A search over the pressure for a target mean nearest-neighbour distance in Sc2AlGaO6 (Cm)

The question here is at which pressure the mean nearest-neighbour distance of Sc2AlGaO6 (Cm) reaches 1.911 Å, within 0.001 Å. Calculations with PBE in SIESTA answer it. One thing to be aware of is that the setting cannot be varied freely. Runs are possible at 0, 2.5, 5 and 7.5 GPa and at no other values.

I started at 0 GPa, which gives 1.918 Å. The current result is too high, and pressure usually brings the atoms closer together. Putting those two together, the next setting to try was 5 GPa. It gave 1.904 Å. The last two points, joined by a straight line, hit the target at about 2.5 GPa. The nearest setting to that is 2.5 GPa, which comes out at 1.911 Å. That is close enough to 1.911 Å, so no further runs were needed.